The aim here is to find the biaxial strain in the (001) plane at which Hg2SnSe4 (I-4) attains a density of 7.11 g/cm³, to within 0.01 g/cm³. The density is computed with MACE-MPA-0+D3(BJ) in MACE. No settings other than -3, -2, -1 and 0 % were considered in the runs.

The search opens with a run at 0 %, which gives 7.03 g/cm³. The current value is too low, and the physics offers a clear guide here: stretching a crystal usually lowers its density. Following this, the search turns to -2 %, where the value is 7.13 g/cm³.

The runs at -2 % and 0 % enclose the target. A calculation at -1 %, between them, gives 7.08 g/cm³. Between the adjacent settings -2 % and -1 %, the results enclose the target of 7.11 g/cm³, but each lies outside the tolerance, so no setting qualifies. The closest result, 7.13 g/cm³, comes from -2 %. A linear estimate puts the crossing at about -1.6 %.